At which biaxial strain in the (0001) plane does the volume per atom of In2SbI (P6_3mc) come to 41.06 Å³, within 0.08 Å³? I tried to answer this with PBE+D3(BJ) calculations in VASP. The settings available to me were limited to -1, 0, +1 and +2 %.

I began with -1 %, which gives 39.54 Å³. So far the value was too low. It is well established that stretching a crystal usually gives it more volume, so the next setting to try was +1 %, and it gave 40.62 Å³. Fitting a straight line to the last two runs points to about +1.8 %. The nearest setting, +2 %, gives 41.12 Å³. That result lies within the tolerance, so three runs were all it took.